At which share of N replaced by P does the band gap of BN (single layer) reach 3.959 eV, within 0.400 eV? Calculations with PBE in VASP 6.6.1 answer this. Calculations are available only at the following settings: 0, 25, 50, 75 and 100 %.

The first run, at 50 %, gives 1.731 eV. The result is too low, but one run says nothing about the direction. A second run at 0 % gives 4.661 eV. Since the target falls between the values at 0 % and 50 %, we try 25 %, which lies between them, and obtain 2.824 eV. The search ends without a matching setting. Between 0 % and 25 %, which lie next to each other, the result passes through 3.959 eV, but neither of them comes within the tolerance. Of the two, 0 % is closer, with 4.661 eV. Interpolating linearly, the target would be reached at about 10 %.